My question here is simple: what pressure brings the lattice parameter a of AlCuF4 (Cmmm) to 6.8241 Å, give or take 0.0010 Å? To find out, I ran PBE+D3(BJ) calculations in SIESTA 5.4.2. The settings available to me were limited to 0, 0.5, 1 and 2 GPa.

The first calculation, at 0 GPa, comes out at 6.8380 Å.

So far the value was too high. It is well established that pressure usually shortens the lattice parameters, so the next setting to try was 0.5 GPa, and it gave 6.8276 Å.

That step went the right way but not far enough, so I went further, to 1 GPa. It gives 6.8240 Å.

Since this is within the tolerance, there was no need for another run.

Interpolated between the runs, the point of exactly 6.8241 Å comes at about 0.986 GPa.